The question is which biaxial strain in the (0001) plane brings the mean nearest-neighbour distance of InAlN2 (P3m1) to 1.946 Å, within 0.001 Å. Calculations with LDA in VASP answer it. Runs are possible only at -1.5, -0.75, 0, +0.75 and +1.5 %.

The search starts at 0 %. The result is 1.940 Å.
So far the result is too low. Since stretching a crystal usually moves its atoms apart, the next setting is +0.75 %. It gave 1.946 Å.
The value falls inside the tolerance. The search took two runs in all.